The aim is to find a crystal among 12 crystals that contain titanium whose minimum direct gap is 3.531 eV, accurate to 0.090 eV. Candidates are run one at a time with r2SCAN+rVV10 in VASP 6.6.1. Before these calculations, all structures had been relaxed using PBE+D3(BJ). Below, each candidate is listed with its known mean atomic mass.

```
candidate           mean atomic mass (u)
TiSn2Se3S3 (P3m1)                   68.7
TiSnSe4 (P2_1/m)                    80.4
HfTiI8 (P2)                        124.2
ZrTiO4 (P-3m1)                      33.8
TiSn3SeS7 (P3m1)                    58.9
TiSn2S6 (C2/m)                      53.1
TiS3 (P2_1/m)                       36.0
TiCl4 (P2/c)                        37.9
TiPtSe2S2 (P2/m)                    77.5
TiF4 (I4/mmm)                       24.8
TiSn2Se2S4 (P-3m1)                  63.5
ZrHfTi2O8 (Pmm2)                    41.1
```

Among crystals that contain titanium, a higher mean atomic mass has mostly gone with a smaller minimum direct gap in earlier results. We use this to choose the next candidate.

For ZrTiO4, the first candidate, the calculated minimum direct gap is 2.795 eV. Since the value is too low, a crystal with a lower mean atomic mass comes next. That is TiF4, at 24.8 u, and it yields 3.471 eV. This is the crystal in question, found after two runs.